### Progress on adjusting biaxial strain in the (001) plane to bring the volume per atom of Al8Se5S3 (Pm) to a target value

The question for Al8Se5S3 (Pm) is at which biaxial strain in the (001) plane its volume per atom reaches 24.276 Å³, within 0.040 Å³. We answer it with PBE+D3(BJ) calculations in VASP 6.6.1. The available settings are 0, +0.8, +1.6 and +2.4 %, and any answer must come from this list.

At +0.8 %, the starting point, the result is 23.720 Å³.

Our current value was too low. Physics helps here: stretching a crystal usually gives it more volume. That fixes the side of the next setting, +1.6 %, and the run there gave 23.993 Å³.

From a linear estimate through the last two points, the target lies near +2.43 %. We ran the closest available setting, +2.4 %, and obtained 24.263 Å³.

This lies close enough to the target value of 24.276 Å³, so no further runs are needed.